Locating the share of Se replaced by S at which SnSe2 (I-42d) reaches a set static permittivity

Find the share of Se replaced by S for which the static permittivity of SnSe2 (I-42d) is 9.6, to within 0.1. The static permittivity comes from r2SCAN calculations in the unnamed code. The available settings are 0, 25, 50, 75 and 100 %. There are no runs at any other setting.

Starting point: 50 %, which gives 9.2.

Too low, and one run alone gives no direction. At 75 % the result is 8.8.

Draw a straight line through the last two points: it hits the target near 25 %. We take 25 %, the closest setting, and get 9.6.

25 % gives 9.6, which meets the target of 9.6. That took three runs.